Calculations with HSE06@PBE in GPAW 26.7.0 are carried out on 15 films with (110) faces, one at a time, to find one with an ionisation energy of 5.68 eV, within 0.20 eV. All calculations were performed on structures that had been relaxed beforehand with PBEsol.

Values of the band gap from earlier calculations are available for each candidate and are shown in the table below.

```
candidate       crystal structure                     film  band gap (eV)
MgCdTe2(110)                I-42d                    6.9 Å           2.61
SnSeS(110)                   Imma                   13.3 Å           1.21
MgSiAs2(110)                I-42d                   12.6 Å           1.62
HfSiO4(110)              I4_1/amd                    9.3 Å           6.29
GaIn2N3(110)                    –  11 Å, Ga at the surface           0.93
Ge2N2O(110)                Cmc2_1                   14.8 Å           3.42
BN(110)               zinc blende                   14.0 Å           3.98
Rb2IBr(110)                P4/mmm                    7.1 Å           5.07
Rb4HCl3(110)               P4/mmm                   12.9 Å           3.87
AlGaInAs3(110)             C222_1                   11.0 Å           0.72
RbH(110)                rock salt                    4.2 Å           3.20
HfO2(110)                I4_1/amd                    4.2 Å           4.50
LiCl(110)               rock salt                    5.4 Å           5.86
MgO(110)                rock salt                   11.9 Å           3.72
ZnF2(110)                  rutile                   10.0 Å           5.51
```

Previous calculations on films with (110) faces show a tendency for the ionisation energy to be higher when the band gap is larger. This tendency informs the choice of the next candidate.

AlGaInAs3(110) is taken as the first candidate. The calculated ionisation energy is 4.79 eV. Being below the target, this result points to a crystal with a larger band gap. MgSiAs2(110), whose band gap is 1.62 eV, gives 5.66 eV. This is the crystal that was sought, and the search concludes here.